Using UPET 0.3.1 with PET-OMat-S, we search for the biaxial strain in the (0001) plane at which the mean nearest-neighbour distance of HfTi3WC5 (R3m) equals 2.190 Å within 0.001 Å. Calculations can only be run at the following settings: -1.5, -1, -0.5 and 0 %.

A first run at −0.5 % yields 2.185 Å. The current value is too low, and stretching a crystal usually moves its atoms apart. This points towards 0 %, where the result is 2.190 Å. That is within the tolerance, so the search finishes after two runs.